At what pressure does the band gap of Ba4Zr3TiO12 (P4/mmm) come to 1.863 eV, within a tolerance of 0.005 eV? This is settled by calculations at the PBEsol level in SIESTA. The geometries used here are those obtained from an earlier relaxation with r2SCAN. Calculations are, however, available only at 0, 2, 4, 6 and 8 GPa, so the answer must be drawn from these settings alone.

A first calculation at 0 GPa produces 1.791 eV.
At the extreme setting tried first, the value came out too low. This leaves only the settings on one side of it, and of these 4 GPa is the next to be tried, yielding 1.839 eV.
A straight line through the last two runs reaches the target at about 6.0 GPa. The nearest available setting is 6 GPa, which gives 1.862 eV.
This falls within the tolerance, and the search concludes after three runs.